Selecting among crystals that contain niobium by mean nearest-neighbour distance

Which of 9 crystals that contain niobium has a mean nearest-neighbour distance of 2.20 Å, within 0.03 Å? To answer this, the candidates are calculated one at a time with r2SCAN in VASP 6.6.1. The table lists each candidate with its mean atomic mass, which is already known.

\begin{tabular}{lrr}
\hline
candidate & structure & mean atomic mass (u) \\
\hline
HfNbO4 & P2\_12\_12 & 55.9 \\
Ba3Nb2O8 & R-3m & 55.8 \\
LuNbO4 & P-4m2 & 55.3 \\
Ta4Nb2AsPC4 & Cm & 88.6 \\
TaNbSe5 & C2/m & 95.5 \\
YNbN2 & P6\_3/mmc & 52.5 \\
NbPt & R-3m & 144.0 \\
NbRh6Mo & P-6m2 & 100.8 \\
AgNbO3 & Fd-3m & 49.8 \\
\hline
\end{tabular}

Among crystals that contain niobium, the mean atomic mass and the mean nearest-neighbour distance mostly rise together. So a higher mean atomic mass points to a larger mean nearest-neighbour distance. This guides the next choice.

The search starts with HfNbO4. It gives 1.99 Å. The result is too low. The next candidate is Ta4Nb2AsPC4, with a higher mean atomic mass of 88.6 u. It gives 2.21 Å. So this crystal meets the target of 2.20 Å. The search stops.